Finding the strain along [010] under uniaxial stress that gives Ba2TiOF6 (Cc) a wanted volume per atom

For Ba2TiOF6 (Cc) I look for the strain along [010] under uniaxial stress that brings the volume per atom to 16.09 Å³ within 0.01 Å³. The runs are PET-OMat-S calculations done in UPET. For this question I am restricted to runs at -3, -1.5, 0, +1.5 and +3 %.

A first calculation at 0 % yields 16.16 Å³. Because stretching a crystal usually gives it more volume, a value that is too high tells me which side to search. I choose -3 % and obtain 16.03 Å³.

From the last two runs, a straight line points to about -1.6 %. At -1.5 %, the nearest available setting, the result is 16.09 Å³. With this value inside the tolerance, the search is complete after three runs.